The question in this section is which of 9 films with (001) faces has an ionisation energy of 5.20 eV, to within 0.10 eV. The ionisation energy was calculated one candidate at a time with HSE06@PBE in GPAW 26.7.0. Before these calculations, the structures were relaxed using a different method, PBE. Values of the band gap from earlier calculations are available for all the candidates and are listed in the table.

\begin{tabular}{lrrr}
\hline
candidate & crystal structure & film & band gap (eV) \\
\hline
Si(001) & diamond & 15.0 Å, H-capped & 1.63 \\
Si4Ge(001) & C2/m & 8.3 Å, H-capped & 2.18 \\
MoPbO4(001) & I4\_1/a & 15.4 Å & 4.14 \\
KSbS2(001) & C2/c & 11.9 Å & 2.16 \\
Si3Ge(001) & P2/m & 6.8 Å, H-capped & 1.72 \\
Si2Ge(001) & C2/m & 4.5 Å, H-capped & 2.50 \\
ZrO2(001) & I4\_1/amd & 5.4 Å & 5.50 \\
MgTe(001) & – & 12 Å, Te at the surface & 1.35 \\
NaF(001) & rock salt & 11.7 Å & 7.68 \\
\hline
\end{tabular}

In earlier results for films with (001) faces, the band gap and the ionisation energy mostly rise together, with a larger band gap going with a higher ionisation energy, and this guided the choice.

The calculation for NaF(001), the first candidate, gives 8.63 eV. Since the result is too high, I moved to Si4Ge(001), whose band gap is smaller at 2.18 eV, and this gives 5.44 eV. A linear estimate based on the last two results suggests a band gap of about 1.77 eV. Of the remaining crystals, Si3Ge(001) (1.72 eV) lies nearest to this, and its result is 5.01 eV. Based on a straight line through the last two results, the band gap needed is about 1.92 eV. The closest remaining candidate is KSbS2(001) (2.16 eV), giving 5.24 eV. This is close enough to 5.20 eV to meet the tolerance, so this crystal is the one that was wanted.